The mean nearest-neighbour distance of In2Ru (P4/mmm) depends on the share of In replaced by Pb. The setting at which it reaches 2.76 Å, within 0.01 Å, is located here by calculations with HSE06 in the unnamed code. Calculations can be performed only at the following settings: 0, 25, 50, 75 and 100 %.

At 0 %, the starting point, the result is 2.73 Å. A value that is too low at the extreme setting used first confines the search to one side. Accordingly, the next run is made at 50 % and gives 2.79 Å.

According to a straight line through the last two points, the target lies at about 25 %. Of the available settings, 25 % is nearest. It yields 2.75 Å. It agrees with the target of 2.76 Å within the tolerance, which concludes the search.

For reference, every run is collected below in the order of execution.

```
share replaced (%)  mean nearest-neighbour distance (Å)
0                                                  2.73
50                                                 2.79
25                                                 2.75
```